Finding the strain along [100] under uniaxial stress at which Si2GeSn (Cm) reaches a target volume per atom

The question here is the strain along [100] under uniaxial stress at which the volume per atom of Si2GeSn (Cm) comes to 24.65 Å³, within 0.01 Å³. It is answered by calculations with GFN1-xTB in tblite. Calculations can be done at -1, -0.5, 0, +0.5 and +1 % and at no other setting.

The first value, obtained at 0 %, is 24.58 Å³. It is known that stretching a crystal usually gives it more volume. With the current value too low, the search continues at +1 %, which yields 24.65 Å³. This is within the tolerance, and the search ends.